The task is to find, among 9 crystals with the half-Heusler structure that contain silicon, a crystal whose band gap is 1.31 eV within 0.05 eV. Each candidate is computed in turn with PBEsol in Elk 10.4.9. Before these calculations, all structures were relaxed with a different method, PBE. The table gives the known mean atomic mass of the candidates.

| candidate | mean atomic mass (u) |
|---|---|
| TiPtSi | 90.34 |
| TaNiSi | 89.24 |
| HfPtSi | 133.89 |
| VCoSi | 45.99 |
| TiNiSi | 44.88 |
| ZrPtSi | 104.80 |
| VNiSi | 45.91 |
| NiMoSi | 60.91 |
| NbNiSi | 59.89 |

To guide the choice, we use a trend from earlier results for crystals with the half-Heusler structure that contain silicon: those with a higher mean atomic mass mostly have a larger band gap.

Starting with VCoSi, the calculation gives a band gap of 0.55 eV. To bring the value up, the next candidate has a higher mean atomic mass: TaNiSi (89.24 u). It returns 0.00 eV. For TaNiSi, the outcome runs against the tendency, so mean atomic mass does not account for everything. The search goes on. To bring the value up, the next candidate has a higher mean atomic mass: HfPtSi (133.89 u). It returns 1.27 eV. That result matches the target of 1.31 eV, and the search stops after three runs.